Here we search 12 point defects in crystals that contain scandium for a defect formation energy of 3.376 eV, to within 0.400 eV. Each candidate is calculated in turn with MACE-MPA-0, using MACE. Each candidate's outward shift of the neighbours is available from earlier work, summarised here:

```
candidate,crystal structure,defect,mean outward shift of neighbours (Å)
ScInO3,R32,"Sc vacancy, cell of 39 atoms",0.22
ScAgO2,P6_3/mmc,"Ag-on-Sc antisite, cell of 32 atoms",0.10
Sc2Ni2SnTe,R3m,"Sn-on-Te antisite, cell of 24 atoms",0.02
ScVSi2S2,P4mm,"V vacancy, cell of 23 atoms",0.01
ScIn2Cu3O6,C2/m,"Cu vacancy (site 1 of 2), cell of 35 atoms",0.08
ScAlCu2O4,P-3m1,"Sc vacancy, cell of 31 atoms",0.13
ScAlO3,R-3,"Al vacancy, cell of 39 atoms",0.23
Sc3AlN4,C2/m,"Sc vacancy (site 1 of 2), cell of 31 atoms",0.14
ScInCdO4,R3m,"In vacancy, cell of 27 atoms",0.32
ScTaPb2O6,Amm2,"O vacancy (next to 2 Sc), cell of 29 atoms",0.14
ScTiN2,R-3m,"N vacancy, cell of 27 atoms",0.09
Sc7AlN8,Cmmm,"Sc vacancy (site 2 of 3), cell of 31 atoms",0.12
```

For point defects in crystals that contain scandium, earlier data suggest the outward shift of the neighbours and the defect formation energy mostly rise together: a larger outward shift of the neighbours usually means a higher defect formation energy. This steers the search.

We start with the Sc vacancy in ScAlCu2O4. Its defect formation energy comes out at 9.472 eV. Too high, so the next pick has a smaller outward shift of the neighbours. That is the V vacancy in ScVSi2S2, at 0.01 Å, and it comes out at 1.287 eV. A straight line through the last two results puts the target at an outward shift of the neighbours of about 0.04 Å. Of the crystals left, the Sn-on-Te antisite in Sc2Ni2SnTe comes nearest, at 0.02 Å, and gives 0.541 eV. Against the rule of thumb, the Sn-on-Te antisite in Sc2Ni2SnTe took the result further from the target. Clearly outward shift of the neighbours is not the whole story, and we continue. Since the value falls short, we turn to the Cu vacancy in ScIn2Cu3O6, with a larger outward shift of the neighbours of 0.08 Å. The result is 0.739 eV. Below target. Next is the Sc vacancy in Sc7AlN8, chosen for its larger outward shift of the neighbours (0.12 Å), and it gives 8.198 eV. The last two results, taken on a straight line, suggest an outward shift of the neighbours of roughly 0.09 Å. Nearest to that among the rest is the N vacancy in ScTiN2 (0.09 Å), giving 3.594 eV. So the N vacancy in ScTiN2 is the match, at 3.594 eV, found after six runs.